### AlGaN2O8 (C2): setting the band gap with the biaxial strain in the (001) plane

We want to find the biaxial strain in the (001) plane at which AlGaN2O8 (C2) has a band gap of 4.10 eV, give or take 0.01 eV. To find it, we run PBE calculations in CP2K 2026.2. The available settings are limited to -1.6, -0.8, 0, +0.8 and +1.6 %.

We start at 0 % and get 4.07 eV. That is too low, and a single run doesn't tell us which way to go, so a second run is made at +0.8 %. It gives 4.04 eV. A straight line through the last two runs reaches the target at about -0.80 %. The nearest setting available is -0.8 %, which gives 4.10 eV. The result is close enough to the target, so we are done after three runs.